We want to find the strain along [0001] under uniaxial stress at which Zn2SeS (R3m) has a minimum direct gap of 1.501 eV, to within 0.006 eV, using PBE calculations in FLEUR MaX-R8.1. The crystal structures had been relaxed beforehand with PBEsol. Calculations are available only at the following settings: -0.8, 0, +0.8 and +1.6 %.

Starting at 0 %, the result is 1.540 eV.

Being above the target, this result calls for a second run to find the trend. At +0.8 % we obtain 1.499 eV. This is close enough to 1.501 eV to end the search, which took two runs in total.